The search described below seeks the pressure at which PtS (P4_2/mmc) has a width of the top valence band of 1.68 eV, within 0.01 eV, with every run done with PBEsol in the unnamed code. Runs are available at -2, -1, 0, 0.9, 2.1, 4.5, 9, 15 and 22.5 GPa and at no other settings, which means the setting in question can only be one of these.

The initial run is made at 0 GPa and gives 1.62 eV. Being too low, this value calls for a second run to settle the direction, made at 9 GPa and giving 1.90 eV. Drawing a straight line through the two most recent points puts the target at roughly 1.93 GPa, and the run at 2.1 GPa, the nearest available setting, yields 1.68 eV. The result is within the tolerance of the target, which concludes the search.

For reference, the runs discussed so far are listed below in chronological order.

<table>
<tr><th>pressure (GPa)</th><th>top valence band width (eV)</th></tr>
<tr><td>0</td><td>1.62</td></tr>
<tr><td>9</td><td>1.90</td></tr>
<tr><td>2.1</td><td>1.68</td></tr>
</table>